We want the share of Pb replaced by Al at which Pb (fcc) has a lattice parameter a of 4.055 Å, to within 0.040 Å. The runs below use EAM in LAMMPS. Only the settings 0, 25, 75 and 100 % can be used here, so any value in between has to be judged from these runs.

We start at 25 %. This gives 4.784 Å. That is too high, and a single run does not tell us which way to move. A second run at 75 % gives 4.416 Å. The last change helped but fell short. Pushing on to 100 % yields 4.050 Å. That meets the target within the tolerance, which ends the search after three runs. An interpolation between the runs places an exact 4.055 Å at about 99.7 %.